Which crystal, of 12 crystals of three elements, reaches an effective electron mass of 0.93 mₑ, within 0.02 mₑ? Candidates are calculated singly with r2SCAN in GPAW. From earlier calculations, the minimum direct gap is known for every candidate:

```
candidate     structure  minimum direct gap (eV)
CsAgCl2           P-3m1                    3.219
Cd5Se2S3             Cm                    1.233
Li2PdBr4         P4/mmm                    0.986
GaAgSe2           I-42d                    0.808
TiNiGe     half-Heusler                    1.653
Ga3AlAs4          P-43m                    1.300
Cd3Se2S              Cm                    1.146
GeSn3O8            Pmmm                    1.530
InBO3              R-3c                    4.025
ZnHgSe2           P-4m2                    0.410
Sc2AlN3            C2/m                    0.973
KAgI2             P-3m1                    2.974
```

Among crystals of three elements, a larger minimum direct gap has mostly gone with a larger effective electron mass in earlier results. The choice follows this trend.

The search starts with Li2PdBr4, which gives 0.61 mₑ. The last result is too low. A larger minimum direct gap points to TiNiGe (1.653 eV), which gives 0.94 mₑ. This crystal meets the target of 0.93 mₑ, and the search ends after two runs.